The question is which of 9 crystals of space group Cmc2_1 that contain sulfur has a lattice parameter c of 6.5936 Å, within 0.0200 Å. To answer it, the lattice parameter c is calculated with Stillinger-Weber in LAMMPS, one candidate after the other.

The table below lists the mean atomic mass of each candidate, which is already known.

<table>
<tr><th>candidate</th><th>mean atomic mass (u)</th></tr>
<tr><td>Cd3SeS2</td><td>80</td></tr>
<tr><td>CdHg2SeS2</td><td>109</td></tr>
<tr><td>Cd2HgS3</td><td>87</td></tr>
<tr><td>Zn2CdSeS2</td><td>64</td></tr>
<tr><td>CdHg2S3</td><td>102</td></tr>
<tr><td>Zn2CdS3</td><td>57</td></tr>
<tr><td>Cd3Se2S</td><td>88</td></tr>
<tr><td>CdHg2Se2S</td><td>117</td></tr>
<tr><td>Zn3TeS2</td><td>65</td></tr>
</table>

Earlier results indicate that, for crystals of space group Cmc2_1 that contain sulfur, the lattice parameter c is mostly larger where the mean atomic mass is higher. The choice of candidates follows this pattern.

1. The search begins with CdHg2Se2S. Its lattice parameter c is 6.9104 Å.
2. Since the value is too high, we turn to Cd3SeS2, with a lower mean atomic mass of 80 u. The result is 6.8174 Å.
3. This is too high, so a crystal with a lower mean atomic mass is tried next: Zn2CdS3, whose mean atomic mass is 57 u. It gives 6.4317 Å.
4. Next comes Zn3TeS2, whose mean atomic mass of 65 u is closest to the linear estimate of 67 u. Its result is 6.5373 Å.

The search ends here without a match. From the results so far and the rule that guided the search, the wanted crystal should have a mean atomic mass between 65 u and 80 u, but none of the untried candidates falls in that range. The closest result came from Zn3TeS2, at 6.5373 Å.